Worked exercise: from a list of 14 crystals that contain nitrogen, identify one with a minimum direct gap of 1.1 eV, give or take 0.1 eV. The calculations use HSE06@PBE in GPAW 26.7.0 and are done one by one. Before these calculations were made, each structure was relaxed using PBEsol.

Each candidate's mean atomic mass is available in advance, and the values are set out below.

```
candidate   structure  mean atomic mass (u)
SiGe3Sn2N8         Cm                    43
GaB3P2N2         P3m1                    24
InB3N4          P-43m                    25
Hf2N2O         Cmc2_1                    80
Si2GeSn3N8         C2                    43
Al2Ga3InN6       P31m                    38
Mg4PNCl2        I-4m2                    27
Bi4INO4          C2/m                   104
Al2BN3          I-4m2                    18
B3P2N          Cmc2_1                    18
Sr3BiN          Pm-3m                    97
SrCaNF            R3m                    40
SrZn2N2         P-3m1                    49
Sr3AlN3        P6_3/m                    47
```

Earlier results for crystals that contain nitrogen show that those with a higher mean atomic mass mostly have a smaller minimum direct gap. We use this to guide the choice. The first candidate is Al2BN3, whose minimum direct gap comes out at 4.6 eV. The result is above the target. The next candidate should have a higher mean atomic mass, and Sr3BiN, at 97 u, gives 1.1 eV. With this result we have found the crystal sought, and the search ends.